The goal is the biaxial strain in the (0001) plane that brings the volume per atom of MgGeN2 (P3m1) to 12.25 Å³, with a tolerance of 0.02 Å³. The runs use PBEsol in VASP 6.6.1. The available runs cover -0.8, 0, +0.8 and +1.6 % and no other settings.

The first run, at 0 %, gives 11.97 Å³. Because stretching a crystal usually gives it more volume, a result that is too low points to +0.8 % as the next setting. That run gives 12.12 Å³.

The last two runs, joined by a straight line, point to roughly +1.49 %. At +1.6 %, the nearest available setting, the result is 12.26 Å³. The result matches the target of 12.25 Å³ within the tolerance, and the search stops after three runs.